I go through 9 crystals that contain zirconium one by one, calculating the mean nearest-neighbour distance with PBE+D3(BJ) in VASP 6.6.1, until one is within 0.01 Å of 2.61 Å. The mean atomic mass of each candidate, known before the search:

```
candidate  structure  mean atomic mass (u)
ZrHfSnTe6       P3m1                128.22
ZrSnSe2S2         Cm                 72.00
ZrPbI2O2        P4mm                 97.37
ZrW3S8         P-6m2                 74.94
SrZrBr2O2       P4mm                 61.77
ZrHfSe2S2      P-3m1                 81.96
Zr2WMoS8          Pm                 59.89
ZrS2        I4_1/amd                 51.78
ZrTeSe          P3m1                 99.27
```

For crystals that contain zirconium, earlier results suggest that the mean nearest-neighbour distance is mostly larger where the mean atomic mass is higher. I pick candidates on that basis.

First candidate: ZrHfSnTe6. Its mean nearest-neighbour distance comes out as 2.90 Å.

Too high, so next a crystal with a lower mean atomic mass: ZrHfSe2S2, at 81.96 u. It gives 2.61 Å.

This is the crystal I was looking for, and the search ends after two runs.